## Adjusting the biaxial strain in its plane until WS2 (single layer) has the required film height

The question is which biaxial strain in its plane gives WS2 (single layer) a film height of 3.122 Å, to within 0.007 Å. I answered it with GFN1-xTB calculations in tblite. Runs are only available at -1.5, 0, +1.5 and +3 %.

I started at 0 % and got 3.107 Å. Too low. With one point the direction is unclear, so a second run at +3 % gives 3.041 Å.

Wrong way. Going to the other side, -1.5 % gives 3.143 Å. The target of 3.122 Å lies between the results for -1.5 % and 0 %, which are adjacent settings, yet neither is within the tolerance. 0 % comes closest at 3.107 Å. Linear interpolation puts the crossing near -0.6 %.